The question is which biaxial strain in the (0001) plane gives TaNbVN3 (P-6) a volume per atom of 10.118 Å³, allowing a deviation of 0.040 Å³. I answer it with VASP, at the PBE level. I can only run calculations at the following settings: -4.5, -3, -1.5 and 0 %.

The first run, at −3 %, gives 10.321 Å³.

So far the result is too high. It is known that stretching a crystal usually gives it more volume. This points me to −4.5 %, and that run gives 10.098 Å³.

This meets the target of 10.118 Å³ within the tolerance, so no further run is needed.